PW91 calculations in GPAW are used to find the pressure that gives SrTiAl2O6 (R32) a volume per atom of 10.148 Å³. A result within 0.030 Å³ counts as a match. No setting other than 0, 2.5, 5 and 7.5 GPa is open for a run.

The search starts at 0 GPa. The result there is 10.400 Å³. A value that is too high calls for a change of setting. It is known that pressure lowers the volume per atom. This points to 2.5 GPa. With 2.5 GPa, the value is 10.235 Å³. The last step went the right way but not far enough. The next run is at 5 GPa, further on. It gives 10.085 Å³. The results for 2.5 GPa and 5 GPa lie on either side of 10.148 Å³. These two settings are neighbours, so nothing lies between them. Neither is close enough. 5 GPa comes closest, with 10.085 Å³. Interpolating in a straight line gives about 4.0 GPa.

The following table collects the runs discussed above, from first to last.

| pressure (GPa) | volume per atom (Å³) |
|---|---|
| 0 | 10.400 |
| 2.5 | 10.235 |
| 5 | 10.085 |